## A search over the biaxial strain in the (0001) plane for a target mean nearest-neighbour distance of Nb3CoS6 (P6_322)

For Nb3CoS6 (P6_322), the mean nearest-neighbour distance depends on the biaxial strain in the (0001) plane. The aim is a mean nearest-neighbour distance of 2.2738 Å, within 0.0020 Å. We calculate it with GFN1-xTB in tblite. Runs are possible at -3, -1.5, 0, +1.5 and +3 %, and at no other setting.

We begin at 0 %. The result is 2.2926 Å.

The current value is too high. We recall that stretching a crystal usually moves its atoms apart. This points to -3 % as the next setting, and the calculation gives 2.2741 Å. The result is close enough to 2.2738 Å. The search is complete after two runs.